# A search of crystals that contain sulfur for a given effective electron mass

The question in this section is which of 9 crystals that contain sulfur has an effective electron mass of 1.766 mₑ, to within 0.040 mₑ. The effective electron mass was calculated one candidate at a time with r2SCAN in VASP 6.6.1. Prior to the calculations reported here, each structure was relaxed with HSE06+D3.

The band gap of each candidate is already known from earlier calculations and is listed in the table below.

```
candidate       structure  band gap (eV)
H4CSN2            P-42_1m            4.1
Bi4Sb2Te3Se4S2        P-1            1.0
Bi2TeSeS             C2/m            0.6
BiSb5Te3Se4S2          P1            0.9
Bi3Sb3Te3Se4S2         P1            0.9
WS2                   R3m            1.3
Bi6Te3Se4S2           P-1            1.3
Sb6Te3Se4S2           P-1            0.9
H3C4S3N            P2_1/c            0.8
```

The choice of candidates was guided by earlier results for crystals that contain sulfur, in which a larger band gap is mostly accompanied by a larger effective electron mass.

First, Bi6Te3Se4S2 was calculated, and the result is 0.166 mₑ.

The result falls short of the target, so H4CSN2 was chosen for its larger band gap (4.1 eV). It gives 1.760 mₑ.

As this falls within the tolerance, this crystal is the one sought, and no further crystals were examined.